Strain along [100] under uniaxial stress as a handle on the maximum zone-centre phonon frequency without LO shift of MgHg2Te2S (Imm2)

What we want is the strain along [100] under uniaxial stress at which MgHg2Te2S (Imm2) has a maximum zone-centre phonon frequency without LO shift of 327 cm⁻¹, give or take 1 cm⁻¹. To find it, we run PBEsol calculations in VASP. Here the choice is fixed in advance: a run is possible at -1, 0, +1 and +2 % and at no other setting.

Starting with +1 %, the result is 319 cm⁻¹.

Since the value is below the target and one run doesn't show the direction, we add a second run at -1 %, which gives 327 cm⁻¹. Here the result is inside the tolerance, and the search is done after two runs.